This search runs through 13 crystals of space group Pm-3m, one LDA calculation in VASP 6.6.1 at a time, until a density of 19.0 g/cm³, within 0.4 g/cm³, turns up. Below, each candidate appears with its known mean atomic mass.

```json
[
  {"candidate": "Rb3ClO", "mean atomic mass (u)": 61.6},
  {"candidate": "Nb", "mean atomic mass (u)": 92.9},
  {"candidate": "Pt", "mean atomic mass (u)": 195.1},
  {"candidate": "Mn", "mean atomic mass (u)": 54.9},
  {"candidate": "La3PbC", "mean atomic mass (u)": 127.2},
  {"candidate": "Li3SCl", "mean atomic mass (u)": 17.7},
  {"candidate": "Mn3SnH", "mean atomic mass (u)": 56.9},
  {"candidate": "YbB6", "mean atomic mass (u)": 34.0},
  {"candidate": "Li3TeCl", "mean atomic mass (u)": 36.8},
  {"candidate": "Li3SeCl", "mean atomic mass (u)": 27.0},
  {"candidate": "Si", "mean atomic mass (u)": 28.1},
  {"candidate": "LuPd3B", "mean atomic mass (u)": 101.0},
  {"candidate": "Pd", "mean atomic mass (u)": 106.4}
]
```

For crystals of space group Pm-3m, earlier results link the two properties: where the mean atomic mass is higher, the density is mostly higher too. That pattern steers the search.

For Li3TeCl, the first candidate, the calculation returns 2.4 g/cm³. To raise the value, we try Pt, with a mean atomic mass of 195.1 u, which is higher. It returns 19.0 g/cm³. With that, the search finds its crystal and ends.